At what biaxial strain in its plane does the band gap of As2Te3 (single layer) come to 0.279 eV? A result within 0.010 eV is accepted, and each run is made with WC in GPAW 26.7.0. All structures used here had been relaxed beforehand, with r2SCAN. It is assumed that runs are possible at 0, +1.2, +2.4 and +4.8 % and at no other settings.

At 0 %, the calculation yields 0.539 eV. The value from the first run, made at a limiting setting, is too high. The search is thus confined to one side, and +2.4 % is tried next, giving 0.411 eV.

A straight-line estimate from the last two runs gives approximately +4.9 %. The nearest possible setting, +4.8 %, is taken, and a value of 0.282 eV results. The required value, 0.279 eV, is reproduced within the tolerance, and the search is concluded.